The aim of this part of the work was to locate the biaxial strain in the (110) plane for which the strain normal to the plane of AlP (zinc blende) equals -1.00 % within a tolerance of 0.10 %. The calculations were carried out with r2SCAN+D3(BJ) in GPAW 26.7.0. Since runs are possible only at -1.6, -0.8, +0.8 and +1.6 %, the answer is restricted to these values.

The first calculation, at +0.8 %, gives -0.48 %.

It is known that a crystal that is stretched in a plane usually gets thinner across it. As the current result was too high, this pointed to +1.6 % as the next setting, and the run there gave -0.93 %. The result is thus within the tolerance, and the search concluded after two runs in total.